## The strain along [1-100] under uniaxial stress at which SiC (P3m1) reaches a target mean nearest-neighbour distance

The task is to set the strain along [1-100] under uniaxial stress so that the mean nearest-neighbour distance of SiC (P3m1) is 1.8709 Å, give or take 0.0010 Å. We use HSE06 calculations in VASP. The runs are limited to -2, -1, 0, +1 and +2 %.

The first result, at +2 %, is 1.8867 Å. The result was too high, so the setting had to change. From physics, stretching a crystal usually moves its atoms apart. This points to 0 %, which gave 1.8805 Å. Fitting a straight line to the last two runs, we expect the target at about −3.1 %. We run at −2 %, as close as we can get. The result is 1.8609 Å. We draw a straight line through the last two results. It meets the target at about −1.0 %. So we run at −1 %, the closest available setting, and get 1.8704 Å. That is close enough to the target of 1.8709 Å. The search stops here.

All the runs described above are listed here in order.

```
strain (%)  mean nearest-neighbour distance (Å)
2                                        1.8867
0                                        1.8805
−2                                       1.8609
−1                                       1.8704
```